The question addressed was at which biaxial strain in the (11-20) plane the minimum direct gap of Si3Ge3N8 (P3) attains 3.27 eV, within 0.02 eV. It was answered by PBEsol calculations performed with GPAW 26.7.0. Only the settings 0, +1, +2 and +3 % can be used for the runs.

Initially, +3 % was used, and 2.93 eV was obtained. A value below the target was obtained in the first run, which used a setting at one end of the range. The search is therefore continued on the one remaining side, with +1 %. The result is 3.19 eV. Drawing a straight line through the last two points yields about +0.4 % for the target. The next run was therefore performed at 0 %, giving 3.28 eV. This lies within the tolerance, and the search is ended.